### Target density among crystals that contain aluminium

The question is which of 13 crystals that contain aluminium has a density of 8.5 g/cm³, within 0.2 g/cm³. The density is calculated for one candidate at a time with PET-OMat-S in UPET. Already available for all candidates is the mean atomic mass, as listed below.

```
candidate            mean atomic mass (u)
MgAl2Se4 (I-42m)                    56.31
Al3InAsP3 (Pmm2)                    45.45
Al4Ni2Rh (R-3m)                     46.89
MnAl2W (P4/mmm)                     73.19
Al4Cu15 (P4/mmm)                    55.85
Al3NiCuRu (Amm2)                    50.71
EuAl2Si2 (P-3m1)                    52.42
La2AlBiO6 (I4/m)                    60.98
MnAlCoSn (F-43m)                    64.89
AlInP2 (I-42d)                      50.94
Ta5Al2C3 (R-3m)                     99.47
Al5Co4Au (Cm)                       56.76
AlIn3Cu2Au2Te8 (C2)                119.58
```

For crystals that contain aluminium, earlier results indicate that the density is mostly higher when the mean atomic mass is higher. This trend was applied when selecting candidates.

First, Al3InAsP3 is tried, giving 3.3 g/cm³.

The result is below the target. MnAl2W, whose mean atomic mass is higher (73.19 u), is calculated next, and 8.4 g/cm³ is obtained.

With this, the sought crystal is found, and no further candidates were calculated.